# Adjusting biaxial strain in the (001) plane to reach a target minimum direct gap in KNbO3 (P4mm)

Target for this search: a minimum direct gap of 2.614 eV for KNbO3 (P4mm), within 0.007 eV, set by choosing the biaxial strain in the (001) plane. The runs are done with PBE in the unnamed code. At present, the calculations can be carried out at -2.4, -1.6, -0.8 and 0 % only.

A first run at 0 % comes out at 2.478 eV. Too low at the extreme setting means the remaining settings are all on one side. The next run uses -0.8 % and returns 2.545 eV. Following a linear estimate from the last two results, the target lies near -1.62 %, so the next run is at -1.6 %. It gives 2.587 eV. The linear estimate through the last two points is about -2.11 %. At -2.4 %, the nearest setting available, the result is 2.610 eV. Being within the tolerance, this result concludes the search.